The question here is at which pressure the density of Zr4Pt7Ge6 (Im-3m) comes within 0.030 g/cm³ of 13.159 g/cm³. I answered it with PET-OMAD-S calculations in UPET 0.3.1. The answer has to come from runs at 0, 2.5, 5 and 10 GPa, as I cannot run at any other setting.

My first run was at 0 GPa, and the result is 12.812 g/cm³.

The current value is too low. From physics, pressure raises the density. The next setting is therefore 2.5 GPa, and there the value is 12.992 g/cm³.

Taking the last two runs and joining them by a straight line gives about 4.8 GPa for the target. Running 5 GPa, the closest available, gives 13.163 g/cm³.

The result meets the target of 13.159 g/cm³ within the tolerance, so the search ends after three runs.